# Looking among crystals that contain chlorine for one with a given density

The search covers 10 crystals that contain chlorine, looking for a density of 7.8 g/cm³ within 0.2 g/cm³, and each candidate is calculated individually with PBE in VASP. The table below gives the mean atomic mass of each candidate, which is already available.

| candidate | structure | mean atomic mass (u) |
|---|---|---|
| SnCl | P6/mmm | 77.1 |
| LiCl | R3m | 21.2 |
| LiCl | I4/mcm | 21.2 |
| Al3Cl | P4/mmm | 29.1 |
| NaSnCl3 | cubic perovskite | 49.6 |
| Zr7Cl | Im-3m | 84.3 |
| CdCoCl4 | Cmmm | 52.2 |
| Na3Cl2 | P4/mbm | 28.0 |
| CuAu2Cl3 | P-3m1 | 94.0 |
| WCl2F4 | P4_2/mnm | 47.2 |

In earlier results for crystals that contain chlorine, those with a higher mean atomic mass have mostly had a higher density as well, and this guides the choice here.

First up is Al3Cl, with a result of 2.5 g/cm³.

That is too low, so the next candidate should have a mean atomic mass that is higher: CuAu2Cl3, with 94.0 u. It gives 7.9 g/cm³.

This is the crystal we were looking for, so the search stops here.